### Dependence of the Fermi velocity of NiCu (Cmmm) on pressure

The pressure required for NiCu (Cmmm) to have a Fermi velocity of 3.33 ×10⁵ m/s, within a tolerance of 0.01 ×10⁵ m/s, is found through a series of PBE calculations in FLEUR MaX-R8.1. Calculations are available only at the settings 0, 3, 6, 9 and 12 GPa.

The opening run is made at 0 GPa and gives 3.19 ×10⁵ m/s. The value from the first run, made at the end of the available range, is too low. The search accordingly moves to the settings that remain on one side, beginning with 3 GPa, which gives 3.24 ×10⁵ m/s. A linear estimate from the last two results places the target near 8.4 GPa. The closest setting available, 9 GPa, yields 3.33 ×10⁵ m/s. The target of 3.33 ×10⁵ m/s is thereby met within the tolerance, and the search ends after three runs.